To find which of 11 point defects in crystals that contain selenium reaches a maximum gap near the Fermi level of 0.441 eV (within 0.020 eV), candidates were run one by one with PBE+D3(BJ) in Quantum ESPRESSO 7.5. Below are the candidates with their distance to the site's neighbours, obtained in earlier calculations.

```
candidate	crystal structure	defect	mean distance to neighbours (Å)
BiSb3Te3Se3	R3m	As-doped, cell of 30 atoms	2.79
GaIn3Se3S	P3m1	Zn-doped, cell of 32 atoms	2.48
Al4TeSeS2	P3m1	25% Zn	2.33
In2SeS	R3m	14.3% Cl	2.71
Bi3Te2Se	P3m1	12.5% S	2.81
In8Te2Se3S3	P3m1	4.17% Pb	2.87
SeO2	Pmc2_1	P-doped, cell of 24 atoms	2.29
Ga3InSe3S	P3m1	I-doped, cell of 32 atoms	2.78
Bi2Se3	R-3m	4.76% Cl, −1% biaxial strain in the (0001) plane	2.93
Al2SeS	P-6m2	As-doped, cell of 32 atoms	2.41
Sb2TeSe2	R-3m	Pb-doped, cell of 35 atoms	3.10
```

As earlier results for point defects in crystals that contain selenium show, a larger distance to the site's neighbours usually means a smaller maximum gap near the Fermi level. Candidates are chosen with this in mind.

1. Starting with Bi3Te2Se with 12.5% S gives a maximum gap near the Fermi level of 0.270 eV.
2. Next, In2SeS with 14.3% Cl, picked for its smaller distance to the site's neighbours of 2.71 Å because the last value was too low. It returns 0.449 eV.

That matches the target of 0.441 eV, and the search ends after two runs.